Screening crystals of space group Pmmm for a crystal with a given formation energy

We screen 12 crystals of space group Pmmm for a formation energy of -2.331 eV/atom, allowing 0.100 eV/atom, with sequential r2SCAN calculations in VASP 6.6.1.

The following table collects the mean nearest-neighbour distance of each candidate as obtained in earlier calculations.

```
candidate,mean nearest-neighbour distance (Å)
Ta3VC4,2.181
HfTi5Si6,2.635
ZrTi3O8,1.973
Sc3InN4,2.258
Si2GeSnO8,1.838
ZrHf2TiO8,2.035
TaVO4,1.976
TiWO4,1.967
Pb4Te2SeS,3.145
Ti2TaVO8,1.967
HfSn3O8,2.068
TiAlCoPt,2.612
```

We select candidates using earlier results for crystals of space group Pmmm, in which a larger mean nearest-neighbour distance mostly accompanies a higher formation energy.

1. We start with ZrHf2TiO8 and obtain a formation energy of -3.689 eV/atom.
2. Since the result is too low, the next candidate has a larger mean nearest-neighbour distance. TiAlCoPt (2.612 Å) gives -0.682 eV/atom.
3. A straight line through the last two results puts the target at a mean nearest-neighbour distance of about 2.296 Å. Of the remaining candidates, Sc3InN4 comes closest (2.258 Å) and gives -1.620 eV/atom.
4. This is too high, so we turn to a crystal with a smaller mean nearest-neighbour distance: HfSn3O8, with a mean nearest-neighbour distance of 2.068 Å, gives -2.397 eV/atom.

With this result inside the tolerance, the search identifies this crystal and concludes after four runs.